# Searching crystals that contain titanium for a target Young's modulus

Among 12 crystals that contain titanium, one with a Young's modulus of 198.3 GPa (tolerance 7.0 GPa) is sought. Each candidate is calculated in turn with PET-OMat-S in UPET. From earlier calculations, the candidates have the following volumes per atom.

```
candidate,volume per atom (Å³)
TiAlGa2P4 (Pm),21.4
Ti2Ta2Co5Ni (P4mm),13.3
TiMoSi2 (Pmn2_1),14.5
Hf2Ti2VSi3 (Pm),16.5
TiVP2 (Imm2),14.4
ZrTiN (Pmn2_1),14.3
TiVWC2 (R3m),11.2
Hf4Ti3IrSi8 (Pm),15.9
Ti2AlNi2Sb (R3m),16.5
Ti2NbAlRu4 (R-3m),14.8
TiTaNbC3 (P3m1),11.0
Ti2SnBrN3 (P4/mmm),13.4
```

Guide: for crystals that contain titanium, earlier results show a lower Young's modulus mostly where the volume per atom is larger.

1. TiMoSi2 comes first and yields 235.6 GPa.
2. Too high, hence Hf4Ti3IrSi8, with volume per atom 15.9 Å³, which is larger. It gives 194.2 GPa.

The result meets 198.3 GPa within the tolerance, and this crystal is the one looked for.